# Crystals that contain nitrogen screened by band gap

Task: among 9 crystals that contain nitrogen, find one with a band gap of 1.787 eV, within 0.080 eV. The band gap is calculated one candidate at a time with PBEsol in GPAW. All crystals were relaxed with PBE first. Each candidate comes with a known mean atomic mass, as follows:

| candidate | mean atomic mass (u) |
|---|---|
| LaBe2N2Cl (P-6m2) | 37 |
| YAl2Ga2N5 (Cm) | 35 |
| ScAlInN3 (Imm2) | 38 |
| Al5InN6 (C2/m) | 28 |
| Al2InAs2N (I-4m2) | 55 |
| AlGa2AsN4 (Pm) | 37 |
| Hf4CN (Cmmm) | 123 |
| Zr3Si3N8 (Pm) | 34 |
| Al3InN4 (Pm) | 31 |

The choice rests on earlier results for crystals that contain nitrogen. There, the band gap is mostly smaller where the mean atomic mass is higher. LaBe2N2Cl comes first, with a band gap of 1.384 eV. Too low. A crystal with a lower mean atomic mass comes next: Al3InN4, at 31 u. It gives 1.958 eV. Joining the last two results by a straight line points to a mean atomic mass of roughly 33 u. Zr3Si3N8 lies nearest with 34 u and yields 1.891 eV. To bring the value down, the next candidate has a higher mean atomic mass: YAl2Ga2N5 (35 u). It returns 1.807 eV. At 1.807 eV, YAl2Ga2N5 is close enough to 1.787 eV. This took four runs in all.